A search was made for the biaxial strain in the (010) plane at which the strain normal to the plane of Si5C7 (Cm) equals 0.16 % to within 0.01 %, using PBEsol as implemented in the unnamed plane-wave code. Calculations are available only at -1, -0.5, +0.5 and +1 %, so the search is confined to these settings.

A first run at +1 % produces -0.12 %. It is known that a crystal that is stretched in a plane usually gets thinner across it. As the result so far was too low, the search continued with +0.5 %, yielding -0.06 %. The straight line connecting the two latest results crosses the target at about -1.33 %, and the nearest available choice, -1 %, gives 0.16 %. This is close enough to the target of 0.16 %, and the search ended after three runs.